Among 14 crystals of space group P3m1, we look for a mean nearest-neighbour distance of 1.999 Å, give or take 0.030 Å. The candidates are calculated one after another using SevenNet-0 in SevenNet. Below, each candidate is listed with its mean atomic mass, which we already know.

```
candidate,mean atomic mass (u)
TiNbWN3,61
GaCo3Cu4,63
LaY3O6,50
HfTiNbN3,60
NaGaInCuO4,42
GaB3Sb2As2,62
AlB3Sb2N2,41
Zn2CuO3,40
MnCo9PdPt,74
SrAlGeH,47
MgCdO2,42
Hg6TeSe5,144
Hg3TeS2,132
Zn2SeS,60
```

For crystals of space group P3m1, earlier results suggest a simple guide: a higher mean atomic mass usually comes with a larger mean nearest-neighbour distance. First up is Hg6TeSe5. Its mean nearest-neighbour distance is 2.724 Å. We need to come down, so we try a lower mean atomic mass: LaY3O6 at 50 u, which gives 2.327 Å. Too high. We move to AlB3Sb2N2, whose mean atomic mass is lower at 41 u, and get 1.875 Å. Since the result is below the target, we pick a crystal with a higher mean atomic mass, namely SrAlGeH (47 u). It gives 2.111 Å. Since the result is above the target, we pick a crystal with a lower mean atomic mass, namely NaGaInCuO4 (42 u). It gives 2.021 Å. That matches the target of 1.999 Å, so this is the crystal we were looking for, found after five runs.